Matching a target effective hole mass within crystals that contain zirconium

Target: an effective hole mass of 0.515 mₑ, within 0.070 mₑ. Candidates: 10 crystals that contain zirconium. Each is calculated in turn with PBE in VASP 6.6.1. Input data: the band gap of each candidate, from earlier calculations.

| candidate | structure | band gap (eV) |
|---|---|---|
| Zr3HfO8 | R-3m | 3.357 |
| ZrHfO4 | Cmmm | 3.649 |
| MgZrB2O6 | R-3 | 4.235 |
| ZrAg2PbTe4 | Cmm2 | 1.038 |
| Zr2TiSiO8 | I-4m2 | 3.505 |
| ZrHf3S8 | Pmm2 | 0.748 |
| CaZr2PbO6 | I-42m | 3.309 |
| ZrTi2Pb3O9 | P-3m1 | 2.126 |
| ZrMoH2O6 | R-3 | 1.507 |
| Zr3Ge3N8 | C2 | 1.675 |

The choice of candidates relies on earlier results for crystals that contain zirconium. There, the effective hole mass mostly rises with the band gap. Those with a larger band gap mostly have a larger effective hole mass.

MgZrB2O6 is calculated first. It gives 2.250 mₑ. Since the value is too high, ZrTi2Pb3O9 follows. Its band gap of 2.126 eV is smaller. The calculation gives 0.516 mₑ. Its value meets the target of 0.515 mₑ within the tolerance. The search stops with this crystal.